You wanted to know which of the 12 crystals that contain nitrogen has a band gap of 4.74 eV, within 0.20 eV. Since the band gap has to be calculated for one candidate at a time, I ran them one after another with MS2 in VASP. For the structures, I took the ones previously relaxed with PBE. The mean atomic mass, which did not need calculating, is given for each candidate in the table below.

```
candidate,mean atomic mass (u)
Zr2SN (P4/mmm),57.13
Cs2Zn3SeN2 (P6/mmm),71.12
SiGeN2O (Cm),28.95
AlGaIn2N4 (P3m1),47.80
Si3Pb3N8 (Pm),58.42
Si2GeN4 (P2_1/m),26.40
TiMoN (I4_1md),52.61
AlIn3Sb3N (R3m),93.84
Si3N4 (P6_3/m),20.04
Zr3Si2GeN8 (Pm),36.75
Ga2In2SbN3 (Pm),66.61
HfAlN2F (P-6m2),50.50
```

For crystals that contain nitrogen, earlier results show the mean atomic mass and band gap mostly move in opposite directions: where the mean atomic mass is higher, the band gap is mostly smaller. That guided the choice.

1. The search began with Cs2Zn3SeN2, at 0.45 eV.
2. Since the result was below the target, I moved to Si3N4, with a lower mean atomic mass of 20.04 u, and got 4.73 eV.

This is therefore the crystal the search was meant to find, reached after two runs.